### A crystal with a specified work function from among films that contain titanium

Among 14 films that contain titanium, we searched for one with a work function of 4.51 eV, within 0.06 eV, calculating one candidate at a time with the unnamed plane-wave code at the PBEsol level.

Earlier calculations provide the mean nearest-neighbour distance for every candidate, as summarized below.

| candidate | crystal structure | film | mean nearest-neighbour distance (Å) |
|---|---|---|---|
| ZrTi3B2C2(100) | – | 9 Å, Zr at the surface | 2.016 |
| TiAu4(101) | I4/m | 10.1 Å | 2.734 |
| TiSe(001) | Pnma | 12.3 Å | 2.500 |
| TiVSi4(010) | Amm2 | 3.5 Å | 2.442 |
| TiMo3N2(010) | Imm2 | 6.3 Å | 2.031 |
| TiTa2NbO8(010) | Imm2 | 6.9 Å | 1.924 |
| LiTi2O4(010) | Imm2 | 4.0 Å | 1.890 |
| TiPtSi(010) | Pnma | 3.8 Å | 2.494 |
| Ti2Si3Ge(100) | C2 | 6.3 Å | 2.537 |
| TiAl2Ag(110) | P4/mmm | 4.1 Å | 2.705 |
| Ti4AlRu5(101) | P4/mmm | 8.9 Å | 2.480 |
| TiTaSi2Ge2(100) | C2 | 10.6 Å | 2.558 |
| TiTaC(110) | Imma | 8.7 Å | 2.103 |
| HfTi2N3(10-10) | P-3m1 | 5.3 Å | 1.945 |

For films that contain titanium, earlier results indicate that the work function is mostly larger where the mean nearest-neighbour distance is larger. We use this to guide the choice.

The first candidate is TiAu4(101), with a calculated work function of 5.15 eV. With the result above the target, we turned to TiVSi4(010), whose mean nearest-neighbour distance of 2.442 Å is smaller, and found 4.57 eV. Since this lies within the tolerance, this crystal is the one that was looked for, and two runs were needed in all.